Antimony-doped crystals with a chosen substitution energy

The task is to find, among 9 antimony-doped crystals, one with a substitution energy of 2.25 eV, within 0.10 eV. Candidates are calculated one by one with PBE+D3(BJ) in VASP.

The table lists the change in volume per atom of each candidate. The values come from earlier calculations.

\begin{tabular}{lrrr}
\hline
candidate & crystal structure & defect & change in volume (\%) \\
\hline
ZrHfSeS3 & P3m1 & Sb-doped, cell of 36 atoms & 0.38 \\
GaInSe2 & R3m & Sb-doped, cell of 28 atoms & 0.56 \\
TiNbMo2S8 & P3m1 & Sb-doped, cell of 36 atoms & 2.91 \\
TeSe & P3\_221 & Sb-doped, +1.6\% biaxial strain in the (0001) plane, cell of 24 atoms & -0.02 \\
TaWMo2Se8 & Pmm2 & Sb-doped, cell of 24 atoms & 0.05 \\
HfSeS & P3m1 & Sb-doped, cell of 36 atoms & 0.81 \\
Hf3Se2S4 & P-3m1 & Sb-doped, cell of 36 atoms & 0.43 \\
ReMoTeS3 & P3m1 & Sb-doped, cell of 24 atoms & 0.05 \\
PtSnS4 & P-3m1 & Sb-doped, +2\% biaxial strain in the (0001) plane, cell of 24 atoms & -0.18 \\
\hline
\end{tabular}

In antimony-doped crystals, the substitution energy is mostly higher where the change in volume per atom is larger. Earlier results show this, and we use it to choose. The search begins with Sb-doped TiNbMo2S8, whose substitution energy is 4.58 eV. Too high. Next comes a crystal with a smaller change in volume per atom, Sb-doped GaInSe2 (0.56 %). Result: 1.91 eV. Linear estimate from the last two results: a change in volume per atom of about 0.86 %. The nearest remaining candidate is Sb-doped HfSeS (0.81 %). Result: 3.26 eV. Summary of the search. Expected range of the change in volume per atom: 0.56 % to 0.81 %. Untried candidates in that range: none. Closest result: Sb-doped GaInSe2, with 1.91 eV. The search ends without finding the wanted crystal.